This section describes a search among 13 crystals of three elements for a minimum optical phonon frequency of 167.79 cm⁻¹, within a tolerance of 6.00 cm⁻¹. Each candidate was calculated in turn with PET-OMat-S as implemented in UPET.

The table below gives the bulk modulus for each candidate, as obtained in earlier calculations.

```
candidate         bulk modulus (GPa)
Hf3Ga2W3 (R32)                   151
Co5NiAg6 (P3m1)                  124
CrNiB8 (C2/m)                    240
Ti2AlRu (P4/mmm)                 145
In2TeN (R-3m)                     75
VMnB8 (P2/m)                     248
TiTaCo2 (P4/mmm)                 190
Ba3SeS2 (P-3m1)                   39
MgCoO2 (R3m)                     118
CoCuAu2 (C2/m)                   138
TbIrSi2 (Immm)                   139
Fe2Ni5Pt (Pmmm)                  173
Li2GaNi3 (R-3m)                   96
```

Among crystals of three elements, a higher bulk modulus mostly goes with a higher minimum optical phonon frequency, according to earlier results. This guides which candidate to try next.

The search begins with Hf3Ga2W3. Its minimum optical phonon frequency is 18.45 cm⁻¹.

Since the result is too low, we moved to a higher bulk modulus and calculated VMnB8 (248 GPa), obtaining 218.55 cm⁻¹.

From the last two results, a straight line suggests a bulk modulus of about 223 GPa. The nearest candidate still available is CrNiB8, with 240 GPa, and its result is 165.74 cm⁻¹.

This crystal therefore meets the requirement, and no further candidates need to be calculated.